This search looks for the biaxial strain in the (001) plane at which In2SiGeO7 (Cm) has a volume per atom of 13.205 Å³, within 0.020 Å³. Each run uses SevenNet-0 in SevenNet. Runs are available only at 0, +1.2, +2.4 and +3.6 %.

At +1.2 %, the first run gives 13.065 Å³. So far the result is too low. Because stretching a crystal usually gives it more volume, the search moved to +3.6 %. That run gave 13.319 Å³. A straight line through the last two results meets the target near +2.5 %. The run at +2.4 % gives 13.195 Å³. The search finished after three runs. The last result is within the tolerance.